## Search for the biaxial strain in the (0001) plane at which AlGa2As3 (P3m1) reaches a target band gap

This section describes a search for the biaxial strain in the (0001) plane that brings the band gap of AlGa2As3 (P3m1) to 0.26 eV, with a tolerance of 0.02 eV. All runs use PBEsol in GPAW. Runs are restricted to the settings 0, +0.8, +1.6 and +2.4 %.

A first calculation at 0 % yields 0.70 eV. With the first run made at a limit of the range and its value too high, settings on only one side are left for consideration. +0.8 % is selected next. The result is 0.56 eV. The last two runs are joined by a straight line, which meets the target at roughly +2.51 %. A run at +2.4 %, the nearest available setting, yields 0.25 eV. This result is accepted as within the tolerance, and the search is concluded.